Which of 11 crystals that contain zinc has an effective electron mass of 0.523 mₑ, within 0.010 mₑ? Each candidate is calculated in turn. The calculations use PBEsol in VASP 6.6.1.

The band gap of every candidate is known from earlier calculations. It is listed below.

```
candidate,structure,band gap (eV)
ScZnGaO4,Imma,2.6
MgZn7Te8,Pm,1.3
ZnBeGaCuS4,I-4,2.0
Zn2TeSe,I-42d,1.2
Sc3Zn2AlO8,R-3m,3.2
Hf2ZnHgO6,R-3,1.9
ZnAg6Cl8,Fm-3m,1.0
K2MgZnF6,Fm-3m,5.5
Zn3CdTe2SeS,Amm2,0.7
Zn5Te4Se,Cm,1.1
CdZnS2,P-4m2,1.4
```

Earlier results for crystals that contain zinc show a trend. Those with a larger band gap mostly have a larger effective electron mass. This guides the choice. The rule applies only to crystals that contain zinc. The opening candidate is ZnAg6Cl8, with a result of 0.268 mₑ. This lies below the target. The search moves to a larger band gap. The candidate is Sc3Zn2AlO8 (3.2 eV), and it gives 0.376 mₑ. The value falls short. A larger band gap should help. K2MgZnF6 has 5.5 eV and gives 0.521 mₑ. It matches the target of 0.523 mₑ. The search stops after three runs.